**On the strain along [100] under uniaxial stress needed for a given density in Ba3SrSn4O12 (Pmm2)**

The question here is the strain along [100] under uniaxial stress at which Ba3SrSn4O12 (Pmm2) attains a density of 6.988 g/cm³, within 0.009 g/cm³, and it is answered by calculations with PBEsol in GPAW 26.7.0. Runs could be performed at -2.4, -1.2, 0, +1.2 and +2.4 % and at no other settings.

The search begins at +1.2 %, which gives 6.950 g/cm³. Here the value was too low, and stretching a crystal usually lowers its density. The next setting chosen on that basis was -1.2 %, giving 7.038 g/cm³. On a straight line through the two latest results, the target falls at about +0.2 %, and the run at 0 %, the nearest available setting, gives 6.994 g/cm³. Since this is within the tolerance of the target value, the search was complete after three runs.